Using PBE+D3(BJ) in VASP, we look for the number of layers that brings the mean nearest-neighbour distance of CuSe (P4/nmm) to 2.4293 Å, within 0.0006 Å. We're limited here, because the only settings available for a run are 1, 2, 3 and 4 layers.

Our opening run at 4 layers yields 2.4256 Å. An extreme setting was tried first, and its value is too low. The search therefore moves to the remaining side, starting with 3 layers, which yields 2.4264 Å. That moved the right way but not far enough, so we go further, to 1 layer, and get 2.4368 Å. The results at 1 layer and 3 layers bracket the target. Running at 2 layers, between the two, gives 2.4291 Å. That result is within the tolerance, and the search ends.